At which biaxial strain in its plane does the mean nearest-neighbour distance of ReMoS4 (single layer) come to 2.3780 Å, give or take 0.0008 Å? We answer this with r2SCAN+SOC runs in the unnamed plane-wave code. The available settings are limited to -3, -1.5, 0, +1.5 and +3 %, and the answer must be sought among these.

First run at 0 %: 2.3837 Å. With the value too high and knowing that stretching a crystal usually moves its atoms apart, we step over to −1.5 %. That run gives 2.3815 Å.

The linear estimate says about −3.9 %. We ran the nearest available setting, −3 %, and got 2.3785 Å. This falls within the tolerance of the target, and the search ends after three runs.